Aim of this series: the strain along [100] under uniaxial stress giving AlGaIn2N4 (Cm) a volume per atom of 13.35 Å³ within 0.01 Å³, found from runs with PET-OMat-S in UPET 0.3.1. We could run the calculations at -2, -1, 0, +1 and +2 %, and at no other settings.

A first calculation at 0 % gave 13.48 Å³. Since the value was too high and stretching a crystal usually gives it more volume, the setting was moved to -2 %. That run gave 13.35 Å³. This result was close enough to the target of 13.35 Å³, within the tolerance, and the search was finished.